At what thickness of a film with (10-10) faces does the band gap of BaCa2F6 (P-3m1) come to 5.642 eV, within 0.010 eV? To find out, calculations were run with PBEsol in Quantum ESPRESSO 7.5. Calculations are available only at the settings 3.5, 7, 10.5 and 14 Å.

The initial run is made at 7 Å and gives 5.909 eV. The value is above the target, and one result alone does not indicate the direction to go. A second run at 3.5 Å gives 5.932 eV. The last step went in the wrong direction, so the next run is made on the other side, at 14 Å. It gives 5.640 eV. At 14 Å, the value of 5.640 eV lies within the tolerance, so 14 Å is the answer. In total, three runs were needed.

The complete sequence of runs is shown in the table that follows, from first to last.

```
thickness (Å),band gap (eV)
7,5.909
3.5,5.932
14,5.640
```